Adjusting the strain along [100] under uniaxial stress to set the mean nearest-neighbour distance of SiGe7 (P-4m2)

For SiGe7 (P-4m2), the aim was to find the strain along [100] under uniaxial stress at which the mean nearest-neighbour distance came to 2.4441 Å, to within 0.0006 Å. This was done by calculations with PBEsol, using GPAW. Only the settings -1, 0, +1 and +2 % were open to calculation.

At 0 %, the first calculation yielded 2.4421 Å. So far the result had been too low. It is known that stretching a crystal usually moves its atoms apart. The search therefore moved to +1 %, and this gave 2.4445 Å. This lay within the tolerance of the target, and the search ended there after two runs. Exactly 2.4441 Å would have required a setting of about +0.83 %, as interpolated between the runs.